## Screening films that contain manganese for a given net spin moment per atom

Among 17 films that contain manganese, one is sought whose net spin moment per atom equals 1.11 μB to within 0.07 μB. Calculations with PBE in the unnamed code are made for a single candidate at a time. The candidates and their density of states near the Fermi level, as obtained in earlier calculations, are tabulated below.

\begin{tabular}{lrrr}
\hline
candidate & crystal structure & film & DOS within 0.2 eV of the Fermi level (states/eV per atom) \\
\hline
CaMn5S6(100) & C2/m & 5.5 Å & 0.45 \\
Mn2Fe3Ni5(101) & – & 10 Å, Mn at the surface & 0.75 \\
Mn2Fe5Ni7(001) & – & 9 Å, Mn at the surface & 1.02 \\
MnTe2(001) & Fd-3m & 8.2 Å & 0.42 \\
MnFeGe4(100) & I422 & 11.9 Å & 0.61 \\
MnFeCo5(100) & – & 8 Å, Mn at the surface & 1.11 \\
Mn2CoSi(110) & F-43m & 4.0 Å & 0.76 \\
MnNi6Pt(111) & – & 8 Å, Mn at the surface & 1.27 \\
MnZn2CdO4(110) & – & 9 Å, Mn at the surface & 0.07 \\
MnFeCoNi(110) & P4mm & 8.2 Å & 0.71 \\
Mn3Ga2InNi6(10-10) & P-3m1 & 7.2 Å & 0.66 \\
LuMnCoSi2(100) & I-4m2 & 3.9 Å & 0.79 \\
Mn4Al2BiSb(100) & – & 10 Å, Bi at the surface & 0.74 \\
Mn3Ga2Fe3(111) & – & 8 Å, Mn at the surface & 1.03 \\
MnAlNiSi(110) & F-43m & 8.0 Å & 0.39 \\
Mn3Fe3Ge8Pb4(100) & – & 9 Å, Pb at the surface & 0.76 \\
MnFe2Co3(100) & – & 8 Å, Mn at the surface & 0.86 \\
\hline
\end{tabular}

For films that contain manganese, previous results indicate that the net spin moment per atom is mostly larger where the density of states near the Fermi level is higher, and the search makes use of this.

The first candidate is Mn4Al2BiSb(100), whose net spin moment per atom comes out at 1.35 μB. This is too high, so a crystal with a lower density of states near the Fermi level comes next: Mn3Ga2InNi6(10-10), whose density of states near the Fermi level is 0.66 states/eV per atom. It gives 1.09 μB. This is the crystal that was sought, and the search ends here.